I wanted to find out which of 9 films with (11-20) faces had a surface energy of 0.9 J/m², within 0.1 J/m². The candidates were calculated one at a time with MACE-MPA-0 in MACE. For each candidate, the mean nearest-neighbour distance was known from earlier calculations. The values were as follows.

| candidate | crystal structure | film | mean nearest-neighbour distance (Å) |
|---|---|---|---|
| Ag2F(11-20) | CdI2 type | 4.6 Å | 2.44 |
| CrAgTe2(11-20) | R3m | 4.1 Å | 2.68 |
| MnBi(11-20) | NiAs type | 4.3 Å | 2.80 |
| AlInSbAs(11-20) | P3m1 | 8.6 Å | 2.56 |
| In2SbAs(11-20) | P3m1 | 4.5 Å | 2.67 |
| La3LuO6(11-20) | P3m1 | 3.9 Å | 2.21 |
| SrZn2Sb2(11-20) | P-3m1 | 9.0 Å | 2.82 |
| GaAlP2(11-20) | P3m1 | 11.7 Å | 2.35 |
| Mg3ZnO4(11-20) | R-3m | 7.6 Å | 2.06 |

For films with (11-20) faces, earlier results had shown that a larger mean nearest-neighbour distance mostly went with a lower surface energy. The next candidate was chosen with this in mind.

The search began with In2SbAs(11-20). Its surface energy came out as 0.3 J/m². The value was too low. The next candidate therefore had a smaller mean nearest-neighbour distance: Ag2F(11-20), with 2.44 Å, which gave 0.6 J/m². A straight line through the last two results put the target at a mean nearest-neighbour distance of about 2.21 Å. Of the remaining candidates, La3LuO6(11-20) came closest, with 2.21 Å, and it gave 0.9 J/m². This matched the target of 0.9 J/m², and the search was stopped.